Among 9 crystals of space group P6_3/mmc that contain carbon, one with a density of 5.6 g/cm³, within 0.1 g/cm³, was sought. Each candidate was calculated in turn with r2SCAN in VASP.

The candidates, with their mean atomic mass as already known:

```
candidate,mean atomic mass (u)
V3AlC2,33.97
Ti2GeC,45.09
Nb3C2,60.55
Ti3GeC2,40.04
Zr2CO,52.61
Ti3SiC2,32.62
Ti3SnC2,47.72
YAl3C3,29.41
Nb2PC,57.20
```

For crystals of space group P6_3/mmc that contain carbon, a higher mean atomic mass had mostly gone with a higher density in earlier results, and this was used to decide which candidate to try. For Ti3SnC2, the first candidate, the density came out as 6.0 g/cm³. This was too high, so a crystal with a lower mean atomic mass came next: Ti2GeC, whose mean atomic mass was 45.09 u. It gave 5.6 g/cm³. This one fell within the tolerance and was taken as the result of the search for 5.6 g/cm³.